**CuAg5Sn2 (Pm): finding the biaxial strain in the (001) plane for a given density**

Which biaxial strain in the (001) plane gives CuAg5Sn2 (Pm) a density of 9.54 g/cm³, within 0.01 g/cm³? Runs with PET-MAD-S 1.6 in UPET 0.3.1 settle this. The runs are restricted to 0, +0.8, +1.6 and +2.4 %, and no other settings are available.

At 0 % the result is 9.65 g/cm³.

The value so far is too high. Since stretching a crystal usually lowers its density, the next setting to try is +0.8 %, which gives 9.60 g/cm³.

A straight line through the last two runs reaches the target at about +1.76 %. The nearest available setting is +1.6 %, which gives 9.54 g/cm³.

This is within the tolerance of the target, so the search ends here.